# Which pressure gives ZrHfO4 (R-3m) the right change in volume per atom

The question here is at which pressure the change in volume per atom of ZrHfO4 (R-3m) reaches −1.719 %, within 0.100 %. We'll answer it with PBEsol calculations in Quantum ESPRESSO 7.5. The runs are limited to 2, 4, 6 and 8 GPa, with nothing in between.

Our first run is at 2 GPa, and it comes out at −0.748 %.

Too high on the first try, and that was at the end of the range, so there is nothing further in that direction. We go to 6 GPa, which comes out at −2.171 %.

From a straight line through the last two runs, the target should be around 4.7 GPa. We run at 4 GPa, the nearest available setting, and get −1.472 %.

The target of −1.719 % lies between the results for 4 GPa and 6 GPa, which are neighbouring settings, but neither one is within the tolerance. The closer of the two is 4 GPa, at −1.472 %. A straight line between the two results would hit the target at about 4.7 GPa.